We looked among 13 crystals of space group P3m1 for one whose effective hole mass came to 0.135 mₑ, within 0.030 mₑ, calculating one candidate after another with PBEsol in GPAW 26.7.0. The calculations started from structures that had already been relaxed with r2SCAN.

The table below shows the minimum direct gap for every candidate, taken from earlier calculations.

<table>
<tr><th>candidate</th><th>minimum direct gap (eV)</th></tr>
<tr><td>Zn2BeSeS2</td><td>1.87</td></tr>
<tr><td>Zn2TeSe</td><td>0.44</td></tr>
<tr><td>BaTiS3</td><td>0.79</td></tr>
<tr><td>Zn3BeS4</td><td>2.48</td></tr>
<tr><td>BePb2SeS2</td><td>1.19</td></tr>
<tr><td>BeCd2SeS2</td><td>0.81</td></tr>
<tr><td>Si2GePbO8</td><td>1.38</td></tr>
<tr><td>BeCd2Se3</td><td>0.79</td></tr>
<tr><td>GaInN2</td><td>0.31</td></tr>
<tr><td>B3SbAsP</td><td>1.53</td></tr>
<tr><td>Cd2PbSe3</td><td>0.91</td></tr>
<tr><td>Zn2BeS3</td><td>2.67</td></tr>
<tr><td>MgCd3Te2Se2</td><td>0.43</td></tr>
</table>

This rule held for crystals of space group P3m1 in earlier results: those with a larger minimum direct gap mostly had a larger effective hole mass. It shaped the order of the search. B3SbAsP was calculated first. Its effective hole mass came to 0.248 mₑ. With the result too high, the next pick was Si2GePbO8, whose minimum direct gap was smaller at 1.38 eV. It gave 2.723 mₑ. Si2GePbO8 went against the rule of thumb and moved the result away from the target. Other factors besides the minimum direct gap were at work, and the search continued. With the result too high, the next pick was GaInN2, whose minimum direct gap was smaller at 0.31 eV. It gave 0.140 mₑ. The match was close enough to 0.135 mₑ, and the search among the crystals ended with this one.